The task was to set the biaxial strain in the (10-10) plane so that AlAgO2 (R-3m) had a minimum direct gap of 2.929 eV, within 0.020 eV. Calculations with r2SCAN+D4 in the unnamed code answered it. The available settings were 0, +0.8, +1.6 and +2.4 %. No others could be used.

A first run at 0 % came out at 3.377 eV. The first run sat at the edge of the available settings, and its value came out too high. That left one side to search. +1.6 % came next and gave 3.155 eV. The last step went the right way but not far enough. The next run was at +2.4 %. It gave 2.934 eV. The result was close enough to the target of 2.929 eV. The search ended after three runs.